The task is to find one of 10 crystals of space group Amm2 whose maximum zone-centre phonon frequency without LO shift is 854.7 cm⁻¹, within 20.0 cm⁻¹. The maximum zone-centre phonon frequency without LO shift is obtained from calculations with PBEsol in VASP, made for a single candidate at a time.

Earlier calculations provide the mean nearest-neighbour distance for every candidate, as collected below.

```json
[
  {"candidate": "AlGaIn2Sb3As", "mean nearest-neighbour distance (Å)": 2.6315},
  {"candidate": "B4BiP3", "mean nearest-neighbour distance (Å)": 1.9945},
  {"candidate": "SrTiO3", "mean nearest-neighbour distance (Å)": 2.0684},
  {"candidate": "RbNbO3", "mean nearest-neighbour distance (Å)": 2.0809},
  {"candidate": "BaTiO3", "mean nearest-neighbour distance (Å)": 2.0706},
  {"candidate": "PbZrO3", "mean nearest-neighbour distance (Å)": 2.0970},
  {"candidate": "TiTaAl4", "mean nearest-neighbour distance (Å)": 2.7078},
  {"candidate": "B4PN3", "mean nearest-neighbour distance (Å)": 1.6289},
  {"candidate": "CaTiO3", "mean nearest-neighbour distance (Å)": 1.9674},
  {"candidate": "Al3BSb4", "mean nearest-neighbour distance (Å)": 2.4829}
]
```

Earlier results for crystals of space group Amm2 show that those with a larger mean nearest-neighbour distance mostly have a lower maximum zone-centre phonon frequency without LO shift. This guides the choice among the candidates. We begin with RbNbO3, for which the calculation gives 593.9 cm⁻¹. Being too low, this points towards a smaller mean nearest-neighbour distance. The candidate B4PN3, with a mean nearest-neighbour distance of 1.6289 Å, gives 1095.0 cm⁻¹. On a linear estimate from the last two results, the target corresponds to a mean nearest-neighbour distance of roughly 1.8457 Å. The closest remaining candidate is CaTiO3, at 1.9674 Å, which yields 635.9 cm⁻¹. With the value of 635.9 cm⁻¹ for CaTiO3 as the nearest result, the search has reached its end. What has been computed so far, read together with the rule that shaped the search, requires a mean nearest-neighbour distance between 1.6289 Å and 1.9674 Å. Among the candidates still untried, none has a mean nearest-neighbour distance in that range.